For KTaO3 (cubic perovskite), the minimum direct gap should be 3.173 eV, within 0.005 eV. Which strain along [110] under uniaxial stress gives this? r2SCAN calculations in VASP 6.6.1 are used to find out. The choice of setting is limited to 0, +0.5, +1 and +1.5 %.

The first run is at 0 %. It gives 3.239 eV.

The first run sat at an end of the range. Its value was too high. So only the settings on one side are left. We try +0.5 % next and get 3.208 eV.

A linear estimate from the last two runs gives about +1.06 %. The closest setting we can use is +1 %. The result is 3.175 eV.

This is within the tolerance. The search ends.

The table gives every run from above, in the order of calculation.

| strain (%) | minimum direct gap (eV) |
|---|---|
| 0 | 3.239 |
| 0.5 | 3.208 |
| 1 | 3.175 |